A crystal with a bulk modulus of 163.0 GPa, within a tolerance of 3.0 GPa, is sought among 16 crystals of space group R3m. Calculations are performed one crystal at a time, with PBEsol in SIESTA 5.4.2. The following values of mean nearest-neighbour distance were taken from earlier calculations on the candidates.

| candidate | mean nearest-neighbour distance (Å) |
|---|---|
| Zn4CdS5 | 2.33 |
| ScCdPS | 2.48 |
| ZnAlAsS | 2.37 |
| Al2SbAs | 2.53 |
| MgPbSeS | 2.78 |
| SiSnC2 | 1.96 |
| NbCu3Te3Se | 2.51 |
| ZnCd3TeSe3 | 2.54 |
| Li2AlGaGe2 | 2.58 |
| Cd2TeSe | 2.70 |
| InCdPS | 2.52 |
| MgHgTeSe | 2.69 |
| SnTe | 3.16 |
| Al2PN | 2.04 |
| NbAu3Te3Se | 2.62 |
| InCuTeS | 2.43 |

For crystals of space group R3m, earlier results indicate that the bulk modulus is mostly lower where the mean nearest-neighbour distance is larger. The candidates are chosen on this basis.

Al2SbAs was calculated first and yielded 61.2 GPa.

As the last result is too low, SiSnC2, with a smaller mean nearest-neighbour distance (1.96 Å), was calculated next and gave 161.2 GPa.

The value falls within the tolerance, so the search was stopped at this crystal.